## The strain along [001] under uniaxial stress at which TaPt2Si (Pmc2_1) reaches a target density

Which strain along [001] under uniaxial stress gives TaPt2Si (Pmc2_1) a density of 16.23 g/cm³, within 0.01 g/cm³? We address this with PET-OMAD-S calculations in UPET. Calculations are available only at -0.75, 0, +0.75 and +1.5 %.

At +0.75 %, the first calculation yields 16.15 g/cm³.
The result to date is too low. The next step follows from the fact that stretching a crystal usually lowers its density. Setting −0.75 % gives 16.29 g/cm³.
A linear estimate from the last two runs points to about −0.11 %. We run the closest available setting, 0 %. This yields 16.23 g/cm³.
This agrees with the target within the tolerance, and the search ends.